Task: find the biaxial strain in the (10-10) plane at which the band gap of Si3N4 (P6_3/m) reaches 5.537 eV, within 0.030 eV. Calculations with HSE06@PBE in GPAW answer this. All structures had been relaxed with PBE before these calculations. Permitted settings for the runs are -2, -1, 0, +1 and +2 %. Intermediate values are not available.

Starting at 0 % gives 5.720 eV. The value is above target. To find the direction, the next run is at +1 %: 5.519 eV. That meets the target within the tolerance. The search stops here after two runs. Exactly 5.537 eV corresponds to roughly +0.91 %, by interpolation between the runs.